Selection from crystals that contain boron by volume per atom

Target: a volume per atom of 19.64 Å³ within 0.40 Å³, among 9 crystals that contain boron. Each candidate was calculated individually with PBE+D3(BJ) using VASP 6.6.1.

The candidates and their known values of mean atomic mass are given in the table below.

| candidate | structure | mean atomic mass (u) |
|---|---|---|
| Ga2B3PN4 | R3m | 25.9 |
| AlBAs2 | P-4m2 | 46.9 |
| NiBBiN | P4/nmm | 73.1 |
| Al4B4AsP3N4 | P-6m2 | 23.4 |
| ScBN2 | R3 | 20.9 |
| InB7N8 | Cmm2 | 18.9 |
| InB2As3 | P-3m1 | 60.2 |
| Al3B5Sb8 | P3m1 | 69.3 |
| InB2Sb3 | P-6m2 | 83.6 |

For crystals that contain boron, earlier results indicate that the volume per atom tends to be larger when the mean atomic mass is higher. This was used to select the next candidate.

The search starts with Ga2B3PN4, which gives 9.13 Å³.

The result is too low. The next candidate, InB2Sb3, has a higher mean atomic mass (83.6 u) and gives 22.68 Å³.

A straight line through the last two points reaches the target at a mean atomic mass of about 70.7 u. Among the candidates not yet calculated, Al3B5Sb8 (69.3 u) is closest and yields 20.51 Å³.

The linear estimate from the last two results is a mean atomic mass of about 63.6 u. The closest remaining candidate is InB2As3, with 60.2 u, and it yields 17.29 Å³.

The search was stopped after four runs. According to the results so far and the rule used to select candidates, the sought crystal should have a mean atomic mass in the range 60.2 u to 69.3 u. No untried candidate lies in this range, and the closest value obtained was 20.51 Å³, for Al3B5Sb8.